From a pool of 15 crystals that contain germanium, one candidate at a time is calculated with PET-OMAD-S in UPET, with the goal of finding an estimated Vickers hardness of 15.1 GPa to within 0.3 GPa. Earlier calculations provide the bulk modulus for every candidate, as summarised in the following table.

<table>
<tr><th>candidate</th><th>bulk modulus (GPa)</th></tr>
<tr><td>Si4GeSn (I-4m2)</td><td>74</td></tr>
<tr><td>Si3Ge2SnN8 (Pm)</td><td>151</td></tr>
<tr><td>SiGe7 (P-43m)</td><td>67</td></tr>
<tr><td>Si7Ge (P-4m2)</td><td>85</td></tr>
<tr><td>GeSn2C (Pmn2_1)</td><td>78</td></tr>
<tr><td>Si5Ge (C2/m)</td><td>84</td></tr>
<tr><td>SiGe7Sn4 (P3m1)</td><td>54</td></tr>
<tr><td>Si4GeSn2C5 (Cm)</td><td>151</td></tr>
<tr><td>SiGe2C (P-4m2)</td><td>110</td></tr>
<tr><td>SiGe3Sn2 (Cm)</td><td>57</td></tr>
<tr><td>Si3Ge7 (R3m)</td><td>71</td></tr>
<tr><td>Si8GeSn3 (C2)</td><td>69</td></tr>
<tr><td>Si2Ge (P3m1)</td><td>80</td></tr>
<tr><td>Si5Ge3Sn4 (Cm)</td><td>52</td></tr>
<tr><td>Si7GeSn2 (R3m)</td><td>71</td></tr>
</table>

Among crystals that contain germanium, previous calculations show that a higher bulk modulus generally accompanies a higher estimated Vickers hardness. The selection is informed by this correlation. The first candidate, SiGe7, gives an estimated Vickers hardness of 6.2 GPa. With the value too low, a higher bulk modulus is sought, and Si4GeSn2C5 (151 GPa) is selected. It returns 14.9 GPa. This crystal therefore meets the criterion of 15.1 GPa, and the search concludes after two runs.